### Finding the share of Zr replaced by Hf that gives ZrN (rock salt) a chosen volume per atom

The question is which share of Zr replaced by Hf brings the volume per atom of ZrN (rock salt) to 11.70 Å³, within 0.02 Å³. Runs with PET-OMat-S in UPET are used to find it. The calculations are available only at the following settings: 0, 25, 50, 75 and 100 %.

Starting at 25 %, the calculation returns 12.01 Å³. The value exceeds the target. A second setting, 75 %, is tried to see how the result responds. It gives 11.77 Å³. The last two runs suggest, by a linear estimate, a setting of about 90 %. The closest available one is 100 %. It gives 11.65 Å³. Between the neighbouring settings 75 % and 100 %, the result passes the target of 11.70 Å³. Neither of the two results is close enough to count. The closest is the one for 100 %, at 11.65 Å³. The target would be reached at about 90 % if the result varied linearly between them.